# Search over biaxial strain in the (100) plane for a target volume per atom in Sr2TiO4 (I4/mmm)

The question for this part of the work was at what biaxial strain in the (100) plane the volume per atom of Sr2TiO4 (I4/mmm) comes to 13.8 Å³, within 0.1 Å³. We answered it with PET-MAD-S 1.6+D3(BJ) calculations in UPET 0.3.1. Our runs are restricted to -1.5, -0.75, 0, +0.75 and +1.5 %, which means any answer must come from among these points.

The first run, at -1.5 %, gave 13.2 Å³. The value obtained so far was too low, and since stretching a crystal usually gives it more volume, the search moved to 0 %, which gave 13.5 Å³.

A linear estimate from the latest two points places the target at roughly +1.50 %, and the run at the nearest setting, +1.5 %, returned 13.8 Å³. Since this is within the tolerance, the search was complete.